Using the unnamed code with PBE+D3(BJ), the change in volume per atom is calculated for candidates from 11 point defects in crystals that contain iodine, one at a time, until one reaches -2.4 % within 0.1 %.

The candidates and their distance to the site's neighbours, as obtained in earlier calculations, are tabulated below.

\begin{tabular}{lrrr}
\hline
candidate & crystal structure & defect & mean distance to neighbours (Å) \\
\hline
NbI2O & C2 & 12.5\% Ta & 1.943 \\
Sb2SeSI2 & P2\_1/m & 25\% Pb & 3.116 \\
SnPb2I6 & P-3m1 & Se-doped, cell of 36 atoms & 2.915 \\
Bi2TeI & R-3m & 12.5\% Cl & 2.918 \\
AgSbI4 & P3m1 & Bi-doped, cell of 24 atoms & 3.164 \\
PbI2 & P6\_3mc & Bi-doped, cell of 24 atoms & 3.191 \\
BiI & P-1 & S-doped, cell of 32 atoms & 2.635 \\
SbI3 & R-3 & Pb-doped, −0.5\% biaxial strain in the (0001) plane, cell of 32 atoms & 3.164 \\
MnPbI4 & R-3m & Cl-doped, cell of 24 atoms & 2.653 \\
CdPbI4 & R-3m & Al-doped, cell of 24 atoms & 2.963 \\
KYI2F2 & R3m & S-doped, cell of 24 atoms & 2.861 \\
\hline
\end{tabular}

For point defects in crystals that contain iodine, previous results indicate that the change in volume per atom is mostly larger where the distance to the site's neighbours is larger, and the search makes use of this.

First to be calculated is S-doped KYI2F2, with a change in volume per atom of -1.3 %. The result lies above the target. The next choice, S-doped BiI, has a smaller distance to the site's neighbours of 2.635 Å and gives -2.4 %. This crystal is therefore the one being looked for.